Here we search 12 crystals that contain molybdenum for a density of 10.66 g/cm³ within 0.30 g/cm³. We run r2SCAN calculations in GPAW, one candidate after the other.

To guide the search we use the mean atomic mass, already known for each candidate and listed below.

```
candidate	mean atomic mass (u)
TaMoN2 (P-3m1)	76.23
TaCo3Ru3Mo (P4mm)	94.61
TaWMo2As4 (Pmm2)	107.05
K2ZrMoO6 (P4/mmm)	36.14
MoSi2C3 (P3m1)	31.36
MoS2 (rutile)	53.36
TaWMo2As2P2 (Pmm2)	96.06
Nb2Mo2Si7Ge (P4mm)	53.91
CaMoPb2O6 (Fm-3m)	64.64
MoB (WC type)	53.38
Ta4NbMoC6 (Cm)	82.06
TaWMo2P4 (Pmm2)	85.07
```

Earlier results for crystals that contain molybdenum suggest a trend: a higher mean atomic mass usually comes with a higher density. The choice of candidates follows this trend. For TaWMo2As2P2, our first candidate, the calculation gives 10.21 g/cm³. We fell short, so next comes TaWMo2As4, whose mean atomic mass of 107.05 u is higher. Its result is 10.77 g/cm³. That is within the tolerance, so this crystal is the one we wanted.